At which strain along [110] under uniaxial stress does the band gap of Cd5Te4Se (I-4) reach 1.391 eV, within 0.007 eV? Calculations with HSE06@PBE in GPAW answer this. Before these calculations, all structures had been relaxed with PBEsol. The data set covers 0, +1.5, +3 and +4.5 % and no other settings.

First run: at 0 %, 1.414 eV. The first run used a setting at one end of the range. Its result was too high. Only settings on one side are left. The next run uses +3 % and gives 1.336 eV.

The last two runs give a linear estimate of about +0.9 %. The next run is at +1.5 %, the nearest available setting. It gives 1.377 eV. No setting meets the target. 0 % and +1.5 % are neighbours, and the target of 1.391 eV lies between their results. Neither result is within the tolerance. The closest is +1.5 %, with 1.377 eV. A straight line between the two results reaches 1.391 eV at about +0.9 %.